## Finding the strain along [010] under uniaxial stress at which ZrHf3O8 (Pmm2) has the desired minimum direct gap

This search concerns ZrHf3O8 (Pmm2): which strain along [010] under uniaxial stress brings its minimum direct gap to 4.378 eV, within 0.009 eV? Each run is a calculation with PBE in GPAW. Runs can be carried out at the following settings only: 0, +1, +2 and +3 %.

A first run is made at 0 %. It gives 4.496 eV.

Since the first run was made at an extreme setting and returned a value that was too high, the search can continue in one direction only. The next run used +1 % and gave 4.451 eV.

A straight line through the last two runs reaches the target at about +2.6 %. The nearest setting available is +3 %, which gives 4.361 eV.

The target is bracketed by +1 % and +3 %. A run at +2 %, which lies between them, gives 4.405 eV.

No setting meets the tolerance. The target of 4.378 eV lies between the results for +2 % and +3 %, which are neighbouring settings, but neither result is close enough. The closer of the two is +3 %, with 4.361 eV. A straight line between the two results reaches the target at about +2.6 %.